## Finding the biaxial strain in the (100) plane that gives TlCu2Se2 (I4/mmm) the in-plane stress I want

Which biaxial strain in the (100) plane brings the in-plane stress of TlCu2Se2 (I4/mmm) to 0.83 GPa, within 0.20 GPa, can be answered with PET-MAD-S 1.6 calculations in UPET, and that is what was done here. Runs are only possible at -2.4, -1.2, +1.2 and +2.4 %, so the answer has to come from one of those settings.

Starting at +2.4 %, the calculation yields 1.43 GPa.

The value so far is too high, and since more stretching needs more tensile stress, the next setting to try is -1.2 %, which gives -0.83 GPa.

Following a linear estimate based on the last two runs, the target lies near +1.4 %. The nearest available choice, +1.2 %, gives 0.73 GPa.

This is close enough to the target of 0.83 GPa, and the search ends after three runs.